### Search across crystals that contain oxygen for a given Debye temperature

Which of the 12 crystals that contain oxygen has a Debye temperature of 221.0 K, to within 9.0 K? The Debye temperature is calculated for one candidate at a time with MACE-MPA-0 in MACE. The mean atomic mass of each candidate is already known and is listed below.

| candidate | structure | mean atomic mass (u) |
|---|---|---|
| AlAu2BiO4 | P-3m1 | 86.7 |
| AlInCdO4 | R3m | 45.5 |
| ZrHfGe2O8 | P-4m2 | 45.2 |
| CdAl2O4 | Pnma | 32.9 |
| Mg2ZrHfO6 | R3 | 41.4 |
| ScTaGe2O8 | I-4 | 41.6 |
| LaNdO3 | P3m1 | 66.2 |
| LaScTa2O8 | P2 | 56.1 |
| AlInCd2O5 | P6_3/mmc | 49.6 |
| ScAl3O6 | P-3m1 | 22.2 |
| ZnO | zinc blende | 40.7 |
| Ca3Ti2SnO9 | Amm2 | 31.9 |

In earlier results for crystals that contain oxygen, crystals whose mean atomic mass is higher mostly have a Debye temperature that is lower. This trend steers the search.

We begin with Mg2ZrHfO6, which gives 511.4 K. Too high. The next choice is LaNdO3, whose mean atomic mass of 66.2 u is higher, and it yields 311.2 K. The result lies above the target. We therefore move to a higher mean atomic mass and try AlAu2BiO4 (86.7 u), which gives 221.1 K. With this result inside the tolerance, the crystal sought has been found.